In this example, runs with r2SCAN in the unnamed plane-wave code are made at different settings of share of Cu replaced by Be until the lattice parameter a of Cu (fcc) lies within 0.001 Å of 3.558 Å. The admissible settings are 0, 1.85, 3.7 and 6.25 %, and no values between them are computed.

We begin at 3.7 %, which yields 3.565 Å. The result exceeds the target, but from one run alone the direction of change is unknown. A second run at 0 % gives 3.576 Å. The last two results, joined by a straight line, meet the target at about 6.1 %. At 6.25 %, the available setting closest to this, the result is 3.558 Å. Since this value is within the tolerance, no further run is needed. In total, the search took three runs.